### Screening crystals that contain erbium by net spin moment per atom

The task is to find, among 9 crystals that contain erbium, a crystal whose net spin moment per atom is 0.30 μB to within 0.01 μB. I run PBEsol calculations in VASP for one candidate after another. Earlier calculations give the mean nearest-neighbour distance of each candidate, listed in the table below.

| candidate | mean nearest-neighbour distance (Å) |
|---|---|
| ErGa2 (P6/mmm) | 2.7049 |
| Cs3ErBr6 (Fm-3m) | 3.1131 |
| ErZrC4 (Pmmm) | 1.8871 |
| ErScGaAu (F-43m) | 2.9821 |
| ErYV2O8 (I-4) | 1.8284 |
| ErYCdHg (F-43m) | 3.1851 |
| ErYZnCd (F-43m) | 3.1292 |
| KErZnH6 (P3m1) | 1.9139 |
| ErVO4 (I-4m2) | 1.9071 |

Earlier results on crystals that contain erbium link a larger mean nearest-neighbour distance to a larger net spin moment per atom in most cases, and I rely on that when picking candidates.

I start with ErYCdHg, whose net spin moment per atom comes out as 0.62 μB. The result lies above the target. Next I take KErZnH6, with a smaller mean nearest-neighbour distance of 1.9139 Å, and obtain 0.30 μB. This is the crystal I was looking for, so the search ends here.